The target is a mean nearest-neighbour distance of 2.4245 Å, within 0.0200 Å, among 9 crystals of four elements. The mean nearest-neighbour distance is obtained for one candidate at a time from PET-OMat-S calculations in UPET. The table below lists the candidates together with their mean atomic masses, which are already known.

| candidate | structure | mean atomic mass (u) |
|---|---|---|
| ZrHf2SiO8 | I-4m2 | 50.4 |
| Ta2Si6Ge7C | P3m1 | 65.7 |
| ZrHf2SnO8 | P1 | 57.9 |
| ZrTaSiC | R3m | 78.1 |
| AlInCu2Se4 | I-4 | 73.1 |
| Ce4CdCu2Au | Pmmm | 124.6 |
| Al2GaIn3As6 | Pm | 76.5 |
| Al5Co2NiIr2 | P2/m | 69.6 |
| Zr4AlCdC2 | P-6m2 | 66.0 |

Earlier results for crystals of four elements show that those with a higher mean atomic mass mostly have a larger mean nearest-neighbour distance. This guides the choice of candidates.

The first candidate is Al5Co2NiIr2, whose mean nearest-neighbour distance comes out as 2.5090 Å.

This is too high, so a crystal with a lower mean atomic mass is taken next: Ta2Si6Ge7C, whose mean atomic mass is 65.7 u. It gives 2.3267 Å.

This is too low, so a crystal with a higher mean atomic mass is taken next: Zr4AlCdC2, whose mean atomic mass is 66.0 u. It gives 2.5067 Å.

After three runs, no crystal satisfying the criterion has been found. The results obtained and the rule that directed the search indicate a mean atomic mass in the range from 65.7 u to 66.0 u for the wanted crystal. No candidate that has not yet been tried lies in this range. The nearest value recorded is 2.5067 Å, for Zr4AlCdC2.